Question: what biaxial strain in the (001) plane gives MgZn3O4 (Pmm2) a mean nearest-neighbour distance of 1.9835 Å, within 0.0006 Å? Runs at several settings with PET-OMat-S in UPET answer it. The calculations are limited to -3, -2, -1 and 0 %, and no other settings are possible.

We start at 0 % and obtain 1.9960 Å.

Current value: too high. Because stretching a crystal usually moves its atoms apart, the search moves toward -1 %. Result: 1.9921 Å.

A linear estimate through the two latest runs points to about -3.2 %. Taking the nearest setting, -3 %, we obtain 1.9838 Å.

The result falls within the tolerance. No further runs are needed.